Here I determine, with PBEsol calculations in VASP 6.6.1, the pressure at which Li4CuAsF3 (P6/mmm) has a lattice parameter c of 4.8923 Å within 0.0040 Å. I can give results for 0, 1.5, 3 and 4.5 GPa only, since these are the settings at which runs are possible.

I start at 0 GPa, which gives 4.9217 Å. The last result was too high. Since pressure usually shortens the lattice parameters, the target lies toward 1.5 GPa, and that run gave 4.8923 Å. This meets the target: at 1.5 GPa the value is 4.8923 Å, after two runs.